Target: a transverse strain of -0.62 % for Zr2Hf3N5 (R-3m), within 0.08 %. Parameter: strain along [010] under uniaxial stress. Method: PET-OMat-S in UPET 0.3.1. Calculations are available only at the following settings: -3, -1.5, +1.5 and +3 %.

The first run, at -3 %, gives 0.87 %. The last value is too high. Because a crystal that is stretched in one direction usually shrinks across it, the search moves to +1.5 %. The result there is -0.44 %. Direction correct, step insufficient. The next run at +3 % gives -0.85 %. No setting satisfies the tolerance. The neighbouring settings +1.5 % and +3 % bracket the target of -0.62 %, and of these +1.5 % comes closest, with -0.44 %. Interpolating linearly between them places -0.62 % at about +2.2 %.

A complete list of the runs, in order of execution, follows.

```
strain (%)  transverse strain (%)
-3                           0.87
1.5                         -0.44
3                           -0.85
```